**Search over the strain along [11-20] under uniaxial stress for a target volume per atom of InP (wurtzite)**

I wanted to know at which strain along [11-20] under uniaxial stress the volume per atom of InP (wurtzite) would come to 25.67 Å³, within 0.01 Å³. This was worked out with PBEsol calculations in SIESTA 5.4.2. The only settings at which runs could be carried out were -2.4, -1.6, -0.8 and 0 %.

I started at 0 %, which gave 25.77 Å³.

At this point the value was too high. From physics, stretching a crystal usually gives it more volume. Following this, -0.8 % was run next and gave 25.68 Å³.

As this was close enough to 25.67 Å³, the search was finished.